**Tuning the density of Ta3AlC2 (P6_3/mmc) by strain along [0001] under uniaxial stress**

At which strain along [0001] under uniaxial stress does the density of Ta3AlC2 (P6_3/mmc) reach 12.35 g/cm³, within 0.01 g/cm³? We answer this with calculations using r2SCAN in VASP. Runs can be done at -1, 0, +1 and +2 %, and at no other setting.

Starting at 0 %, the calculation gives 12.42 g/cm³. At this point the result is too high. It is known that stretching a crystal usually lowers its density. Applying this, the next setting is +1 %, and the run gives 12.35 g/cm³. This result is within the tolerance, and the search ends after two runs.